A target mean nearest-neighbour distance among crystals of space group P6_3/mmc

Which of these 11 crystals of space group P6_3/mmc reaches a mean nearest-neighbour distance of 2.63 Å, within 0.03 Å? We find out by running r2SCAN in VASP on one candidate after another.

For each candidate we already know the mean atomic mass, shown in the table below.

```
candidate	mean atomic mass (u)
Mg3ZnAg2	59.01
ZnMoN2	47.34
Cr2AlC	35.75
HfPd3	124.44
InI	120.86
BaO	76.66
Ni3Sn	73.70
Mg4ScAlO7	21.63
LiInC	44.59
Nb3Al3C5	38.16
Ni	58.69
```

Among crystals of space group P6_3/mmc, a higher mean atomic mass mostly goes with a larger mean nearest-neighbour distance, according to earlier results. That helps us pick the next candidate. The first candidate, HfPd3, comes out at 2.79 Å. The value is too high. Going to a lower mean atomic mass, the next candidate is InI at 120.86 u, giving 3.43 Å. The result for InI moved away from the target, against the rule of thumb, so the mean atomic mass is not all that counts. We carry on with the search. Since the result is above the target, we pick Ni, with a lower mean atomic mass of 58.69 u. Result: 2.46 Å. The last two results, joined by a straight line, suggest a mean atomic mass of about 69.59 u. Nearest among the rest is Ni3Sn with 73.70 u, and it comes out at 2.54 Å. Since the result is below the target, we pick BaO, with a higher mean atomic mass of 76.66 u. Result: 2.62 Å. So this is the crystal we wanted, and the search ends here.